## Reaching a set elastic constant C11 in KTaO3 (cubic perovskite) by changing the pressure

Target: an elastic constant C11 of 497.82 GPa for KTaO3 (cubic perovskite), with a tolerance of 3.00 GPa. We vary the pressure and calculate each case with PBEsol in Quantum ESPRESSO 7.5. Any run has to use one of 0, 2, 4 and 6 GPa. Settings in between are not available.

The first run, at 0 GPa, gives 459.58 GPa.

The first run used a setting at the end of the range. Its result was too low. Only settings on one side remain. The next run uses 4 GPa. It gives 497.58 GPa. That lands within the tolerance around the target 497.82 GPa, and we stop.